### Searching among crystals with the cubic perovskite structure for a wanted volume per atom

Among 16 crystals with the cubic perovskite structure, one with a volume per atom of 14.892 Å³ is wanted. Results within 1.000 Å³ count as a match. The volume per atom comes from CHGNet 0.3.0 calculations in the chgnet package, done for one candidate after another. The table below shows the known mean atomic mass of each candidate.

```
candidate  mean atomic mass (u)
PbTiO3                     60.6
MgNbO3                     33.0
LaAlO3                     42.8
MgHfO3                     50.2
MgCrO3                     24.9
SrNbO3                     45.7
KTaS3                      63.2
BaRuO3                     57.3
PbZrO3                     69.3
CsGeBr3                    89.1
RbNbF3                     47.1
BaNbO3                     55.6
NaTaO3                     50.4
CaRuO3                     37.8
CsPbI3                    144.2
RbGeI3                    107.8
```

Among crystals with the cubic perovskite structure, a higher mean atomic mass mostly goes with a larger volume per atom. This is known from earlier results. It helps us choose the next candidate. The first crystal to be calculated is NaTaO3. It gives 12.633 Å³. This is too low. The next choice is BaNbO3, which has a higher mean atomic mass of 55.6 u. Its result is 14.323 Å³. This crystal meets the target. No further candidates need to be checked.